We looked for the biaxial strain in the (0001) plane that brings the density of MgZnO2 (R3m) to 4.375 g/cm³ (tolerance 0.010 g/cm³), calculating with PBEsol in VASP. We can carry out calculations at -2, -1, 0, +1 and +2 %, and at no other settings.

A first calculation at +2 % yields 4.156 g/cm³. So far the result is too low, and stretching a crystal usually lowers its density. That points to +1 %, which gives 4.207 g/cm³. Drawing a straight line through the last two results suggests about -2.3 %. The nearest setting we can use is -2 %, giving 4.369 g/cm³. With 4.369 g/cm³ at -2 %, the target of 4.375 g/cm³ is met after three runs.